My aim was a crystal with a density of states near the Fermi level of 0.207 states/eV per atom, within 0.040 states/eV per atom, chosen from 9 crystals of space group Pmmn. I calculated each candidate's density of states near the Fermi level in turn with PBE in VASP. I used crystal structures that had already been relaxed with PBEsol. The mean atomic mass is already known for all candidates, as listed here:

<table>
<tr><th>candidate</th><th>mean atomic mass (u)</th></tr>
<tr><td>Co3Ag</td><td>71.17</td></tr>
<tr><td>PtIr</td><td>193.65</td></tr>
<tr><td>ZrTiC2</td><td>40.78</td></tr>
<tr><td>Ti2CN</td><td>30.44</td></tr>
<tr><td>NiPtGe</td><td>108.80</td></tr>
<tr><td>RuB2</td><td>40.90</td></tr>
<tr><td>HfNbSi2</td><td>81.89</td></tr>
<tr><td>Ni3Ru</td><td>69.29</td></tr>
<tr><td>ZrHfSi2</td><td>81.47</td></tr>
</table>

Earlier results for crystals of space group Pmmn show that those with a higher mean atomic mass mostly have a higher density of states near the Fermi level, and I used this to guide my choice.

1. The first candidate is ZrTiC2, and its density of states near the Fermi level comes out as 0.149 states/eV per atom.
2. The value is too low, so the next candidate has a higher mean atomic mass: RuB2, at 40.90 u, giving 0.211 states/eV per atom.

That meets the target of 0.207 states/eV per atom, so this crystal is the one.